## Screening crystals that contain niobium for a target density of states near the Fermi level

Using Quantum ESPRESSO with LDA, 10 crystals that contain niobium are screened one at a time for a density of states near the Fermi level of 0.668 states/eV per atom, within 0.020 states/eV per atom. Known values of the mean nearest-neighbour distance, from earlier calculations, are as follows.

| candidate | structure | mean nearest-neighbour distance (Å) |
|---|---|---|
| TaNb3C2N2 | Cm | 2.0758 |
| Ti2Nb2VN5 | R3m | 2.0896 |
| HfNbC | R3m | 2.1828 |
| ZrNbC | R3m | 2.1920 |
| NbO2 | rutile | 1.9995 |
| TiNbC | R3m | 2.1053 |
| NbS2 | R3m | 2.4465 |
| Nb4ZnPt | C2/m | 2.7689 |
| NbO2 | I4_1/amd | 1.9911 |
| Zr2TiNbN4 | P-6m2 | 2.1739 |

Among crystals that contain niobium, a larger mean nearest-neighbour distance has mostly gone with a higher density of states near the Fermi level in earlier results, and the search uses this as a guide. First up is Nb4ZnPt, at 0.867 states/eV per atom. Too high. Moving to a smaller mean nearest-neighbour distance, the next candidate is NbS2 (2.4465 Å), which gives 0.839 states/eV per atom. That is too high, so a crystal with a smaller mean nearest-neighbour distance is next: ZrNbC, with a mean nearest-neighbour distance of 2.1920 Å. It gives 0.664 states/eV per atom. That matches the target of 0.668 states/eV per atom, and the search ends after three runs.